### Progress report: searching crystals that contain gallium for a chosen shear modulus

Among 12 crystals that contain gallium, we want one with a shear modulus of 51.3 GPa, accepting a deviation of up to 4.0 GPa. The candidates are run one by one with PBE in VASP. For each candidate, the formation energy is known from previous calculations, as listed below.

| candidate | formation energy (eV/atom) |
|---|---|
| GaAs (rock salt) | -0.03 |
| GaFe2Co (P4/mmm) | -0.13 |
| GaAlSb2 (Pmn2_1) | -0.16 |
| Ga2InAs3 (P6_3mc) | -0.28 |
| Ga2TlP3 (I-4m2) | -0.18 |
| GaAlP2 (P-4m2) | -0.52 |
| GaInB2N4 (P-42m) | -0.16 |
| ScGaInN3 (P-3m1) | -0.50 |
| Ga2CdO4 (spinel) | -1.63 |
| GaIn2Sb3 (I-4m2) | -0.12 |
| Sc3GaN4 (Pm-3m) | -1.38 |
| La2AlGaO6 (R-3) | -2.99 |

We let earlier results guide the search. For crystals that contain gallium, those with a higher formation energy have mostly shown a lower shear modulus.

1. The first candidate is Ga2InAs3, and its shear modulus comes out as 32.3 GPa.
2. The target lies higher, so we went to a crystal with a lower formation energy: GaAlP2, at -0.52 eV/atom, which gives 49.0 GPa.

This is within the tolerance, so this crystal is the one sought.